For Y2InN3 (P-3m1), we look for the pressure giving a mean nearest-neighbour distance of 2.349 Å, accepting results within 0.003 Å. The calculations use PBEsol in SIESTA. Only the settings 0, 5, 10 and 15 GPa are available for runs in this workflow.

We start at 0 GPa, which gives 2.390 Å. Because pressure usually brings the atoms closer together and the current value is too high, the workflow selects 5 GPa as the next setting. It returns 2.369 Å. Drawing a straight line through the two most recent points suggests about 9.8 GPa. The closest setting that can be used is 10 GPa, yielding 2.350 Å. This lies within the tolerance, so the search ends.